# Adjustment of number of layers to reach the required band gap of SnF4 (I4/mmm)

Objective: find the number of layers at which the band gap of SnF4 (I4/mmm) reaches 4.19 eV, within 0.04 eV. Method: r2SCAN+D3(BJ) calculations in VASP. Only the settings 1, 2, 3 and 4 layers can be run.

At 2 layers, the first result is 4.55 eV.

The value is too high, and the direction of change is not yet known. A second run at 3 layers gives 4.30 eV.

The step was too small. Going further, to 4 layers, gives 4.20 eV.

This satisfies the tolerance, so no further runs are needed. Total: three runs.